Dependence of the lattice parameter c of La2ScAlO6 (P4/mmm) on pressure

At which pressure does the lattice parameter c of La2ScAlO6 (P4/mmm) come to 7.7977 Å, within a tolerance of 0.0040 Å? This is established through calculations with MACE-MPA-0 using MACE 0.3.16. The set of permitted settings comprises 0, 1.5, 3 and 6 GPa and nothing beyond these.

The first run, at 0 GPa, gives 7.8200 Å. The result so far is too high. The relation that pressure usually shortens the lattice parameters determines the side on which the search continues, and the calculation at 3 GPa yields 7.7782 Å.

According to a linear estimate from the last two runs, the target lies at about 1.6 GPa. The calculation is carried out at 1.5 GPa, the nearest available setting, and produces 7.7988 Å. The target is thereby reached within the tolerance, and the search closes after three runs.